Among 12 crystals that contain oxygen, we look for one with a Debye temperature of 307 K, within 10 K. Each candidate is calculated in turn with PBEsol in VASP 6.6.1.

The mean atomic mass of each candidate is already known and listed below.

| candidate | structure | mean atomic mass (u) |
|---|---|---|
| TaCuO3 | R-3c | 58.50 |
| NiO | zinc blende | 37.35 |
| Sr2ScNbO6 | Fm-3m | 40.91 |
| Al2Ag2SO3 | C2 | 43.72 |
| LiNbO3 | R-3 | 29.57 |
| Li8GeO6 | R-3 | 14.94 |
| BaCdO2 | P4/mmm | 70.43 |
| MgCd3O4 | Pm-3m | 53.19 |
| LiOsO3 | R3c | 49.03 |
| Cs2Pb2O3 | R-3m | 104.03 |
| Li2TaNbO6 | R-3 | 38.37 |
| Ba2NbSnO6 | Fm-3m | 58.23 |

The choice of candidate follows a pattern seen earlier for crystals that contain oxygen. Where the mean atomic mass is higher, the Debye temperature is mostly lower.

Starting with LiOsO3, we obtain a Debye temperature of 504 K. The result is above the target. We turn to BaCdO2, whose mean atomic mass is higher at 70.43 u, and obtain 311 K. Its value matches the target of 307 K within the tolerance, so this is the crystal the search looked for.